Which biaxial strain in the (100) plane gives NbPd3 (I4/mmm) the wanted in-plane stress

At which biaxial strain in the (100) plane does NbPd3 (I4/mmm) reach an in-plane stress of 1.7 GPa, to within 0.4 GPa? This is settled by PBE calculations run in VASP 6.6.1. Of all possible settings, only -1.6, -0.8, +0.8 and +1.6 % can be used in a run.

A first run is made at -1.6 % and gives -4.0 GPa. Result too low at this point. It is known that more stretching needs more tensile stress. Following that, -0.8 % was tried and gave -1.9 GPa.

The target should fall at about +0.57 %, going by a straight line through the last two runs. +0.8 % is the nearest available choice and gives 1.7 GPa. That is within tolerance, so the search stops here.